The question is at which biaxial strain in the (0001) plane the density of CsMgCl3 (P6_3/mmc) reaches 2.86 g/cm³, within 0.01 g/cm³. Calculations with PBE in VASP answer it. Only the settings -0.5, 0, +0.5 and +1 % are available for runs.

Run 1: 0 %. Result: 2.91 g/cm³. The current value is too high. It is known that stretching a crystal usually lowers its density. The next setting is chosen on that basis. The run uses +0.5 %. It gives 2.89 g/cm³.

A linear estimate from the last two runs gives about +1.25 %. The closest setting available is +1 %. The run there gives 2.86 g/cm³. The tolerance is met. The search concludes with three runs in total.